At which share of Se replaced by Te the band gap of Ga2SeS (single layer) reaches 1.4 eV, within 0.1 eV, is determined below by a series of PBE calculations in Quantum ESPRESSO 7.5. The available runs are restricted to the settings 0, 33.3, 66.7 and 100 %.

The first run, at 0 %, gives 2.0 eV.

Because the initial run was made at the extreme setting and its value was too high, the search could continue in one direction only. At 33.3 % the value is 1.8 eV.

A linear estimate from the last two runs places the target near 100 %. The closest setting available, 100 %, yields 0.9 eV.

A straight line through the last two runs reaches the target at about 63 %. The nearest available setting is 66.7 %, which gives 1.4 eV.

The value is within the tolerance of the target, so the search stops here, after four runs in total.